For Ga8SbP7 (Cm), we look for the share of Ga replaced by Al that brings the band gap to 0.61 eV, allowing a tolerance of 0.03 eV. Each run is a calculation with PBE in Quantum ESPRESSO 7.5. We should keep in mind that runs can only be made at the following settings: 0, 12.5, 62.5, 75 and 100 %.

Starting at 0 %, we find 0.28 eV. The first run used a setting at one end of the available range, and its value came out too low. Only settings on one side remain, so the next run uses 12.5 %. It gives 0.32 eV. The last step went the right way but not far enough, so we go on to 62.5 %. This gives 0.53 eV. A linear estimate from the last two runs puts the target at roughly 82 %. The nearest setting is 75 %, which gives 0.60 eV. That meets the tolerance, and we can stop after four runs.

The table below lists every run described above, in the order in which they were made.

| share replaced (%) | band gap (eV) |
|---|---|
| 0 | 0.28 |
| 12.5 | 0.32 |
| 62.5 | 0.53 |
| 75 | 0.60 |